The aim is to find the share of Sn replaced by Ge at which the volume per atom of SnTe (rock salt) reaches 30.58 Å³, to within 0.30 Å³. Calculations with PET-MAD-S 1.6 in UPET are used for this. Calculations are restricted to 0, 25, 50, 75 and 100 %, with no values in between.

Starting at 100 % gives 26.64 Å³. Because the opening run sat at an extreme of the range and fell short, the search can move in one direction only. 50 % is next and yields 29.69 Å³.

The straight line through the two most recent runs meets the target at about 35 %. At 25 %, the nearest setting, the result is 31.18 Å³. The search ends without a match. The target of 30.58 Å³ falls between the results for neighbouring settings 25 % and 50 %, yet both miss the tolerance. 25 % comes closest, with 31.18 Å³, and linear interpolation puts the target near 35 %.